### Finding the pressure at which LiHgB2C2 (P-3m1) reaches a given mean nearest-neighbour distance

At which pressure does the mean nearest-neighbour distance of LiHgB2C2 (P-3m1) come to 1.8921 Å, to within 0.0010 Å? We answer this question with PBE+D3(BJ) calculations in VASP. Runs may be carried out at 0, 2, 4, 6 and 8 GPa, and at no other settings.

We begin at 0 GPa, which yields 1.9056 Å. We know from physics that pressure usually brings the atoms closer together. With the present value too high, the appropriate next setting is 2 GPa, and the calculation there gives 1.8988 Å. A linear estimate from the last two results places the target near 4.0 GPa. We therefore run at 4 GPa, the nearest setting available, and obtain 1.8926 Å. This agrees with the target within the tolerance, and the search concludes.

The runs described above are collected in the following table, in the order in which they were carried out.

```
pressure (GPa),mean nearest-neighbour distance (Å)
0,1.9056
2,1.8988
4,1.8926
```